Among 9 crystals that contain indium, one with a band gap of 1.9 eV ± 0.1 eV is sought. Each candidate is calculated in turn, using LDA in CP2K 2026.2. All crystal structures come from a prior relaxation with PBEsol.

The mean atomic mass of each candidate is already known:

```
candidate          mean atomic mass (u)
ScInN2 (I4_1/amd)                 46.95
ScAlGaInO6 (R3)                   35.25
InCuO2 (R-3m)                     52.59
Al5InAs3P3 (Cm)                   47.28
GaIn5N6 (P-4m2)                   60.66
In3Sb2P (Imm2)                   103.16
In2AsN (P-4m2)                    79.64
YGa2InO6 (P-3m1)                  43.92
AlIn2As3 (Cm)                     80.23
```

For crystals that contain indium, earlier results indicate that band gaps mostly fall as mean atomic masses rise. Candidates are chosen accordingly.

The search begins with AlIn2As3, which gives 0.2 eV. That is too low. Next comes a crystal with a lower mean atomic mass: YGa2InO6, at 43.92 u. It gives 1.8 eV. With a target of 1.9 eV, this crystal meets the criterion, and no further crystals are needed.